# Solving for the biaxial strain in its plane at which YCI (single layer) reaches a target mean nearest-neighbour distance

We seek the biaxial strain in its plane at which YCI (single layer) has a mean nearest-neighbour distance of 2.2650 Å, within 0.0008 Å. The calculations use PBE in VASP. We can run the calculation at -1.2, 0, +1.2 and +2.4 %, and at no other setting.

The first run is at 0 %. It gives 2.2595 Å.
The value so far is too low. We know that stretching a crystal usually moves its atoms apart. The next setting is therefore +2.4 %. It gives 2.2707 Å.
A straight line through the last two runs reaches the target at about +1.2 %. The nearest available setting is +1.2 %. It gives 2.2649 Å.
This matches the target of 2.2650 Å within the tolerance. The search ends after three runs.

Each run described above appears once in the next table. The rows follow the order of the calculations.

| strain (%) | mean nearest-neighbour distance (Å) |
|---|---|
| 0 | 2.2595 |
| 2.4 | 2.2707 |
| 1.2 | 2.2649 |